The question is this. At what shear strain between [11-20] and [0001] does the mean nearest-neighbour distance of Sr3ZrTi2O9 (P-3m1) reach 2.1172 Å, within 0.0007 Å? We answer it with PBEsol calculations in GPAW. Runs are only possible at 0, +0.75, +1.5 and +2.25 %.

The first run is at 0 %. It gives 2.1189 Å. Starting at an extreme setting gave a value that was too high. Only one direction is now open. The next run uses +0.75 % and returns 2.1152 Å. We stop here with no setting found. Between the neighbours 0 % and +0.75 %, the results straddle 2.1172 Å. Neither is within the tolerance. 0 % is nearest, giving 2.1189 Å. A straight line through both results hits the target at around +0.34 %.